This section finds the thickness of a film with (110) faces giving MgRh (CsCl type) a density of states near the Fermi level of 0.87 states/eV per atom, within 0.01 states/eV per atom, using PW91 calculations in FLEUR MaX-R8.1. Structure relaxation was carried out with PBEsol prior to the calculations reported here. Calculations are available only at 6.5, 8.7, 10.9 and 13.1 Å.

Starting value: 0.77 states/eV per atom at 10.9 Å. Below target, direction unknown. Next run at 13.1 Å: 0.74 states/eV per atom. Wrong direction. Next run at 8.7 Å, on the opposite side: 0.87 states/eV per atom. The result matches 0.87 states/eV per atom within the tolerance. The search ends after three runs.

Each run is given below, in the sequence in which it was carried out.

\begin{tabular}{lr}
\hline
thickness (Å) & DOS within 0.2 eV of the Fermi level (states/eV per atom) \\
\hline
10.9 & 0.77 \\
13.1 & 0.74 \\
8.7 & 0.87 \\
\hline
\end{tabular}